### Target minimum direct gap in crystals that contain germanium: candidate search

Target: a minimum direct gap of 1.3 eV, within 0.1 eV, among 14 crystals that contain germanium. Candidates are calculated one at a time with HSE06 in the unnamed code. Geometry relaxation was done separately, with r2SCAN. Candidates and their known mean atomic mass:

| candidate | structure | mean atomic mass (u) |
|---|---|---|
| Mg2TiGeO6 | C2/m | 26.51 |
| SiGe5N8 | R-3m | 35.95 |
| CdGeAs2 | I-42d | 83.72 |
| Zn3Si2GeP6 | C2 | 42.57 |
| TiGe3O8 | Pmmm | 32.81 |
| CdAg2GeTe4 | I-42m | 113.90 |
| GeTe | R3m | 100.11 |
| GeO2 | rutile | 34.88 |
| Hf2GeN4 | P-3m1 | 69.38 |
| Si3Ge11 | Cm | 63.08 |
| MgGeO3 | Cmcm | 28.99 |
| Cu2GePbS4 | I-4 | 66.90 |
| ZnCu2GeTe4 | I-4 | 96.94 |
| Ti2SiGeO8 | Immm | 27.04 |

Among crystals that contain germanium, a higher mean atomic mass mostly goes with a smaller minimum direct gap, according to earlier results. The search uses this. The first candidate is Si3Ge11, with a minimum direct gap of 1.5 eV. Above target. Cu2GePbS4, whose mean atomic mass is higher at 66.90 u, gives 2.1 eV. The result for Cu2GePbS4 moved away from the target, against the rule of thumb. Mean atomic mass is not all that counts. The search continues. A candidate with a higher mean atomic mass should bring the value down. The next one is CdGeAs2, whose mean atomic mass is 83.72 u, and it gives 0.4 eV. A straight line through the last two results puts the target at a mean atomic mass of about 74.82 u. Nearest among those left: Hf2GeN4 (69.38 u), giving 1.3 eV. This crystal satisfies the search for 1.3 eV. Total: four runs.